The formation energy across crystals of space group Cmcm and how to hit a target

Which of 11 crystals of space group Cmcm has a formation energy of −3.078 eV/atom, within 0.100 eV/atom? We calculate the formation energy for one candidate at a time with LDA in VASP.

Earlier calculations give the mean nearest-neighbour distance of each candidate, as listed below.

| candidate | mean nearest-neighbour distance (Å) |
|---|---|
| MoSiGe | 2.6076 |
| LaSi6 | 2.4588 |
| EuSi6 | 2.4522 |
| PtWSi | 2.5521 |
| VAlO4 | 1.7290 |
| Ir2W | 2.6838 |
| MnBiO4 | 1.8878 |
| BaBiClO2 | 2.4779 |
| SiO2 | 1.6033 |
| Pt2W | 2.7118 |
| MgTi2O5 | 1.8754 |

The choice is guided by earlier results for crystals of space group Cmcm: those whose mean nearest-neighbour distance is larger mostly have a formation energy that is higher.

Starting with MoSiGe, the calculation gives −0.388 eV/atom. That is too high, so we turn to a crystal with a smaller mean nearest-neighbour distance: VAlO4, whose mean nearest-neighbour distance is 1.7290 Å. It gives −2.977 eV/atom. The last two results, joined by a straight line, suggest a mean nearest-neighbour distance of about 1.6947 Å. The closest remaining match is SiO2, with 1.6033 Å, giving −3.127 eV/atom. This crystal fits the target of −3.078 eV/atom, which ends the search.